# Band gap of crystals that contain oxygen: locating a target value

Problem: which of 13 crystals that contain oxygen has a band gap of 4.0 eV, within 0.2 eV? The band gap is calculated with PBE+D4 in the unnamed code, one candidate at a time. Known in advance for every candidate: the mean atomic mass.

| candidate | mean atomic mass (u) |
|---|---|
| BaSnO3 (cubic perovskite) | 60.81 |
| MgO (zinc blende) | 20.15 |
| SiO2 (P4_12_12) | 20.03 |
| BeSO4 (I-4) | 17.51 |
| ZnO (wurtzite) | 40.69 |
| SrSnO3 (I4/mcm) | 50.87 |
| SrO2 (I4/mmm) | 39.87 |
| SnO (rock salt) | 67.35 |
| ZnAl2O4 (spinel) | 26.19 |
| LiAlO2 (R-3m) | 16.48 |
| Al2O3 (C2/m) | 20.39 |
| GeO2 (rutile) | 34.88 |
| GdO (zinc blende) | 86.62 |

Among crystals that contain oxygen, a higher mean atomic mass has mostly gone with a smaller band gap in earlier results. The search uses this as a guide.

SrO2 is calculated first and gives 3.0 eV.

Since the value is below the target, we move to a lower mean atomic mass and take GeO2, whose mean atomic mass is 34.88 u. The result is 1.4 eV.

The result for GeO2 moved away from the target, against the rule of thumb. The mean atomic mass is therefore not all that counts. The search continues. To raise the result, LiAlO2 is taken next, with a lower mean atomic mass of 16.48 u. It gives 6.4 eV.

Linear estimate: mean atomic mass about 25.31 u. Nearest remaining candidate: ZnAl2O4, 26.19 u. Result: 4.0 eV.

This is the crystal that was looked for. The search took four runs.